Picking a crystal with a set density from crystals of space group P4_2/nmc

Which of these 8 crystals of space group P4_2/nmc has a density of 7.587 g/cm³, give or take 0.200 g/cm³? One candidate at a time, PET-OMat-S calculations in UPET answer that.

Below is the mean atomic mass of each candidate, which is known in advance.

| candidate | mean atomic mass (u) |
|---|---|
| ZrO2 | 41.1 |
| HfSe2 | 112.1 |
| TiO2 | 26.6 |
| NaBH4 | 6.3 |
| Mg3As2 | 44.6 |
| HfO2 | 70.2 |
| ZrS2 | 51.8 |
| ZrSe2 | 83.1 |

Among crystals of space group P4_2/nmc, a higher mean atomic mass mostly goes with a higher density, at least in earlier results. That is a useful guide here.

The first candidate is ZrO2, and its density comes out as 5.901 g/cm³.

With the last result too low, ZrS2 follows (mean atomic mass 51.8 u, which is higher), and it gives 4.099 g/cm³.

That moved away from the target for ZrS2, so the rule based on mean atomic mass clearly has limits. Since the result is below the target, I picked ZrSe2, with a higher mean atomic mass of 83.1 u, and got 5.615 g/cm³.

To bring the value up, HfSe2 is next, as its mean atomic mass is higher (112.1 u). The result is 7.701 g/cm³.

It falls within the tolerance, so the crystal has been found.